# Finding the biaxial strain in the (100) plane that gives Fe4Ni2PdPt (Pmm2) a chosen density

This section searches for the biaxial strain in the (100) plane that gives Fe4Ni2PdPt (Pmm2) a density of 11.4 g/cm³, within 0.1 g/cm³, using EAM in LAMMPS. The workflow can run calculations only at -4.5, -3, -1.5 and 0 %.

We start at 0 % and obtain 11.0 g/cm³. The current value is too low. Since stretching a crystal usually lowers its density, the next setting has to lie on the side that corrects this, which is -1.5 %. It gives 11.1 g/cm³.

That step helped but did not reach the target. A run further on, at -3 %, gives 11.2 g/cm³. The last step went the right way but not far enough, so the next run is at -4.5 %, further on. It gives 11.4 g/cm³. Since this is close enough to 11.4 g/cm³, within the tolerance, no further runs are needed. The search took four runs in total.